# Worked example: the strain along [0001] under uniaxial stress at which SrGaSnH (P3m1) reaches a given volume per atom

The task is to find the strain along [0001] under uniaxial stress at which SrGaSnH (P3m1) has a volume per atom of 23.134 Å³, within 0.040 Å³. Each trial is a PET-OMat-S calculation in UPET. The calculations can be carried out only at the following settings: 0, +1.5, +3 and +4.5 %.

The first run, at +3 %, gives 22.900 Å³. As the current value is too low and stretching a crystal usually gives it more volume, the search moves to +4.5 %. This gives 23.141 Å³. The value is now close enough to 23.134 Å³, and no further runs are needed. To hit 23.134 Å³ exactly, interpolation between the runs points to a setting of about +4.46 %.